Which of the 10 crystals of two elements has a density of 7.1 g/cm³, to within 0.3 g/cm³? Calculations with PBEsol in CP2K answer this, taking one candidate at a time. The following table gives the known mean atomic mass of all candidates.

| candidate | mean atomic mass (u) |
|---|---|
| MnS (R-3m) | 43 |
| In3Cd (P6_3/mmc) | 114 |
| Ru3Ge2 (P-6m2) | 90 |
| Rh2P (antifluorite) | 79 |
| Hf2Nb (P-3m1) | 150 |
| Mg3P2 (P-3m1) | 27 |
| CoSn (NiAs type) | 89 |
| V3Ga (Cmmm) | 56 |
| YIr (CsCl type) | 141 |
| La3Sn (Cu3Au type) | 134 |

For crystals of two elements, earlier results indicate that the density is mostly higher where the mean atomic mass is higher. The search uses this as a guide.

The first run, on Hf2Nb, yields 11.9 g/cm³.

Too high. Next: Rh2P, with a lower mean atomic mass (79 u). Result: 9.5 g/cm³.

The result exceeds the target. The next candidate has a lower mean atomic mass: MnS (43 u), giving 4.5 g/cm³.

A straight line through the last two results puts the target at a mean atomic mass of about 62 u. Of the crystals left, V3Ga comes nearest, with 56 u, and gives 6.9 g/cm³.

This crystal is the one sought, and the search ends after four runs.